Which of the crystals that contain beryllium has the Debye temperature we are after?

We have 12 crystals that contain beryllium and want the one with a Debye temperature of 609.6 K, allowing 10.0 K. The Debye temperature is calculated with PET-OMAD-S in UPET 0.3.1 for one candidate at a time.

The table below lists the mean atomic mass of each candidate, which is already known.

| candidate | structure | mean atomic mass (u) |
|---|---|---|
| BeSe | zinc blende | 44 |
| Zn3BeSeS3 | P3m1 | 48 |
| Zn3BeTe4 | P-43m | 89 |
| MgBeSe2 | P3m1 | 48 |
| Zn3Be2TeS4 | R3m | 47 |
| ZnBeTeSe | I-4m2 | 70 |
| BeHg3SeS3 | R3m | 98 |
| Be4Te3Se | P-4m2 | 62 |
| MgBe3Se4 | P-43m | 46 |
| La2Be3P4 | P-6m2 | 48 |
| Be5SeS4 | I-4m2 | 25 |
| BeCd4Te3Se2 | Imm2 | 100 |

We pick candidates with one trend in mind. In earlier results for crystals that contain beryllium, a higher mean atomic mass mostly came with a lower Debye temperature.

We start with Be4Te3Se. Its Debye temperature is 347.4 K. Since we are below the target, we move to a lower mean atomic mass and try BeSe, with a mean atomic mass of 44 u. This gives 442.1 K. Too low. Next is Be5SeS4, whose mean atomic mass is lower, at 25 u. Its result is 616.1 K. This lies within the tolerance of the target, so we have found our crystal.